I wanted to know at which share of Al replaced by Ga the electronic permittivity of AlN (zinc blende) would come to 5.247, within 0.080. This was worked out with PBE calculations in VASP. Because runs were possible at 0, 25, 50, 75 and 100 % only, the search was restricted to this set of settings.

The search began at 100 %, with a result of 6.163. With the first result too high at the outermost setting, only one direction was left to search. I then ran 75 %, and it gave 5.603. From a straight line through the two most recent runs, the target lay at about 59 %. The next run was made at 50 %, the nearest available setting, and gave 5.226. As this was close enough to 5.247, the search was finished.